## Which of the crystals that contain gallium has the wanted shear modulus?

We search 12 crystals that contain gallium for a crystal whose shear modulus is 75.54 GPa to within 3.00 GPa. Each candidate is calculated separately with SevenNet-l3i5, using SevenNet 0.13.0. For each candidate, the mean nearest-neighbour distance is available from earlier calculations:

| candidate | structure | mean nearest-neighbour distance (Å) |
|---|---|---|
| Ga2InAs3 | P6_3mc | 2.5354 |
| Sc2GaInS6 | Cm | 2.4143 |
| Ga4In2Sb5P | Pm | 2.6075 |
| Ga2InBiO6 | R3 | 2.0448 |
| Al2Ga2InSb5 | C2 | 2.7065 |
| ScTiGa2O6 | R3 | 1.9683 |
| Al2GaInN4 | P3m1 | 1.9453 |
| Ga5SbAsPN2 | Cm | 2.1522 |
| Ga3InN4 | P-43m | 2.0086 |
| AlGa4InN6 | Cm | 1.9535 |
| HfTiGaCuO6 | R3 | 1.9540 |
| Ga2SbP | P-4m2 | 2.4843 |

The choice is guided by earlier results for crystals that contain gallium, in which a larger mean nearest-neighbour distance mostly goes with a lower shear modulus.

Al2GaInN4 is the first candidate. Its result is 82.16 GPa. This is too high, so we move to a crystal with a larger mean nearest-neighbour distance: Ga3InN4, with 2.0086 Å. It gives 76.69 GPa. The result is within the tolerance, so this is the crystal we were looking for.